Using rigid-ion Morse in LAMMPS, we look for the pressure at which the mean nearest-neighbour distance of CaZn2O3 (P3m1) equals 1.95 Å to within 0.01 Å. Keep in mind that calculations are available only at 0, 3, 6 and 12 GPa, so the answer has to be one of these settings.

We start at 0 GPa and obtain 2.00 Å. So far the result is too high. Recall that pressure usually brings the atoms closer together. Following that, we try 3 GPa next and obtain 1.98 Å.

The linear estimate through the last two runs is about 7.5 GPa. At 6 GPa, the nearest setting available, the result is 1.97 Å. A straight line through the last two runs reaches the target at about 12.0 GPa. The nearest available setting is 12 GPa, which gives 1.95 Å. That is within the tolerance, which ends the search after four runs.

All runs discussed so far are collected below in the order in which they were made.

| pressure (GPa) | mean nearest-neighbour distance (Å) |
|---|---|
| 0 | 2.00 |
| 3 | 1.98 |
| 6 | 1.97 |
| 12 | 1.95 |